This search seeks the share of Al replaced by Ga for which AlN (wurtzite) has a density of 4.12 g/cm³, with a tolerance of 0.10 g/cm³. Each run is a MACE-MPA-0 calculation performed in MACE 0.3.16. Within this study, a crystal can be evaluated at 0, 33.3, 66.7, 83.3 and 100 % only.

Starting at 66.7 %, one obtains 5.08 g/cm³. As the result exceeds the target and its dependence on the setting is not yet known, a second point is taken at 100 %, which gives 5.95 g/cm³. Drawing a straight line through the two most recent points, one expects the target at roughly 30 %. The run at 33.3 %, the nearest available setting, gives 4.17 g/cm³. This agrees with the target of 4.12 g/cm³ within the tolerance, and the search ends after three runs.